## Selecting among crystals that contain selenium by effective hole mass

Among 13 crystals that contain selenium, we look for one with an effective hole mass of 0.51 mₑ, to within 0.02 mₑ. Candidates are calculated one after another with optB88-vdW in SIESTA. From earlier calculations, the candidates have the following band gaps:

```
candidate           band gap (eV)
Ga2TeSe (Cm)                 0.36
Zn6Te2Se3S (P3m1)            0.38
NaMn2InSe4 (I-42m)           1.41
MgHg3Ge2Se8 (C2)             0.41
Mg2Zn2SeS3 (Amm2)            2.16
Li6SeS2 (I4/mmm)             3.42
Al2SeS (R3m)                 1.34
Mg4CdSe2S3 (R3m)             2.18
Ge2SeS (Pmn2_1)              1.02
Zn3SeS2 (P3m1)               1.38
Zn4TeSe3 (R3m)               0.44
Ga2In2Se3S (P3m1)            0.31
Ga3InSe2S2 (P3m1)            0.66
```

Earlier results hold a useful trend for crystals that contain selenium. Their effective hole masses mostly rise with their band gaps, so a larger band gap points to a larger effective hole mass, and this guides the choice. For the first candidate, Ge2SeS, the result is 0.41 mₑ. Too low, so we move to a larger band gap. For Al2SeS, with 1.34 eV, the result is 0.50 mₑ. Its value matches the target of 0.51 mₑ within the tolerance, so this is the crystal we were looking for.